### Searching crystals that contain gold for a target maximum zone-centre phonon frequency without LO shift

Among 12 crystals that contain gold, one with a maximum zone-centre phonon frequency without LO shift of 444.43 cm⁻¹ is sought, within 10.00 cm⁻¹. The candidates are calculated one by one with rev-vdW-DF2 in CP2K 2026.2.

For reference, the table gives the mean nearest-neighbour distance of all candidates. The numbers are from earlier calculations.

| candidate | structure | mean nearest-neighbour distance (Å) |
|---|---|---|
| GaAuS2 | I-42d | 2.372 |
| CuAu | P4/mmm | 2.727 |
| Au3N | ReO3 type | 2.148 |
| GaAu2 | I4/mmm | 2.808 |
| AuSn | NiAs type | 2.871 |
| AuCSN | R3m | 1.524 |
| Au2Ge2Te5 | P-3m1 | 2.931 |
| AlAuTe2 | I-42d | 2.689 |
| Au2ICl | P4mm | 2.846 |
| GaAuTe2 | I-42d | 2.713 |
| Ga3AuAs2Se2 | P-4m2 | 2.506 |
| AlAu2 | I4/mmm | 2.746 |

Candidates are chosen with one trend in mind. In earlier results for crystals that contain gold, those with a larger mean nearest-neighbour distance mostly show a lower maximum zone-centre phonon frequency without LO shift.

The first crystal tried is GaAuTe2, with a maximum zone-centre phonon frequency without LO shift of 179.57 cm⁻¹. This lies below the target. Next is GaAuS2, whose mean nearest-neighbour distance is smaller, at 2.372 Å. Its result is 333.12 cm⁻¹. A linear estimate from the last two results points to a mean nearest-neighbour distance near 2.125 Å. The closest remaining candidate is Au3N (2.148 Å). Its result is 440.76 cm⁻¹. This matches the target of 444.43 cm⁻¹ within the tolerance. The search ends with this crystal.